Which of the crystals that contain molybdenum has the wanted minimum direct gap

Here I look among 11 crystals that contain molybdenum for one with a minimum direct gap of 1.537 eV within 0.040 eV, calculating each candidate in turn with LDA in GPAW. I took the crystal structures from earlier relaxations with r2SCAN+D3(BJ). I use the known mean atomic mass of the candidates, given in the following table.

| candidate | structure | mean atomic mass (u) |
|---|---|---|
| W2MoS6 | Cm | 73 |
| W3MoTeS7 | Cm | 83 |
| MoSeS | R3m | 69 |
| WMoS4 | Cm | 68 |
| WMoSe4 | Pmma | 99 |
| WMoSe2S2 | P-6m2 | 84 |
| WMoTe2Se2 | P-6m2 | 115 |
| WMoTe4 | Cm | 132 |
| Mo4Se5S3 | Cm | 73 |
| WMo3Se2S6 | Cm | 68 |
| MoS2 | R3m | 53 |

In earlier results for crystals that contain molybdenum, the minimum direct gap is mostly smaller when the mean atomic mass is higher. This tells me which candidate to try.

For W2MoS6, my first candidate, I obtain 1.014 eV. The value is too low, so the next candidate is MoS2, with a lower mean atomic mass of 53 u. It yields 1.682 eV. The result is above the target. Next I try WMoS4, whose mean atomic mass is higher (68 u), and obtain 1.611 eV. Too high. I move to a higher mean atomic mass and choose MoSeS (69 u), which gives 1.563 eV. That matches the target of 1.537 eV within the tolerance, so I stop here.